**Search among crystals of space group F-43m for a specified value of the formation energy**

A formation energy of −2.90 eV/atom, within 0.10 eV/atom, is sought among 9 crystals of space group F-43m. For this purpose, the candidates are calculated individually with SIESTA at the BLYP level.

The candidates are listed below together with their mean nearest-neighbour distance, taken from earlier calculations.

\begin{tabular}{lr}
\hline
candidate & mean nearest-neighbour distance (Å) \\
\hline
MgZrAlIr & 2.83 \\
TiAlNiCu & 2.61 \\
MgZnIn4O8 & 2.13 \\
MgZrInIr & 2.92 \\
CsRbSiF6 & 2.07 \\
TiAlCuIr & 2.68 \\
CsRbVF6 & 2.18 \\
ZnIn4CuO8 & 2.14 \\
ZnIn4CdO8 & 2.19 \\
\hline
\end{tabular}

For crystals of space group F-43m, a larger mean nearest-neighbour distance has been found in earlier results to go mostly with a higher formation energy, and the selection was guided accordingly.

A first calculation is performed for CsRbSiF6 and yields a formation energy of −3.25 eV/atom.

This result is too low, so a crystal with a larger mean nearest-neighbour distance is taken next: CsRbVF6, with a mean nearest-neighbour distance of 2.18 Å. It gives −3.20 eV/atom.

From a linear estimate, a mean nearest-neighbour distance of about 2.84 Å is expected to give the target. The calculation is therefore performed for MgZrAlIr (2.83 Å), the closest remaining candidate, giving −0.71 eV/atom.

The straight line through the latest two results reaches the target near a mean nearest-neighbour distance of 2.26 Å. ZnIn4CdO8, whose mean nearest-neighbour distance of 2.19 Å is the closest of the remaining candidates, is calculated next and gives −1.53 eV/atom.

The search for a crystal with −2.90 eV/atom was ended after four runs. The results indicate that such a crystal should have a mean nearest-neighbour distance between 2.18 Å and 2.19 Å, yet the untried candidates all lie outside this range. The closest result is that of CsRbVF6, −3.20 eV/atom.